## Which of the crystals that contain phosphorus reaches a given effective hole mass

This part of the data set asks which of 16 crystals that contain phosphorus has an effective hole mass of 0.136 mₑ, within 0.030 mₑ. The effective hole mass is calculated for one candidate at a time with PBEsol in VASP. Earlier calculations give the band gap for every candidate, as shown in the following table.

| candidate | structure | band gap (eV) |
|---|---|---|
| Ga7As6P | R3m | 0.56 |
| LiZnPTe2Se2 | C2 | 0.83 |
| Si2P2O | Cmc2_1 | 1.25 |
| Ca3P2 | P-3m1 | 0.88 |
| AlGaIn4P6 | Cm | 0.96 |
| AlGa7In4As6P6 | P1 | 0.31 |
| Cd4SiGe3As4P4 | P1 | 0.45 |
| Sc3AlGa4P8 | Fmm2 | 1.03 |
| Al3Ga2P4N | Cm | 1.03 |
| ScPdP | half-Heusler | 0.61 |
| Ga5SbAs2P2 | Cm | 0.49 |
| Al4GaInP6 | Cm | 1.45 |
| Ag5PS4I2 | Amm2 | 0.99 |
| Ga8SbAs6P | Pmm2 | 0.31 |
| B2SbP | P-4m2 | 0.47 |
| Al3SbAsP | C222_1 | 0.98 |

The choice of candidates is guided by earlier results for crystals that contain phosphorus. In these, a larger band gap has mostly come with a larger effective hole mass.

1. The search begins with B2SbP, which gives 0.238 mₑ.
2. The last result is too high, so a crystal with a smaller band gap is next: AlGa7In4As6P6, whose band gap is 0.31 eV. It gives 0.128 mₑ.

It matches the target of 0.136 mₑ, so the search ends here.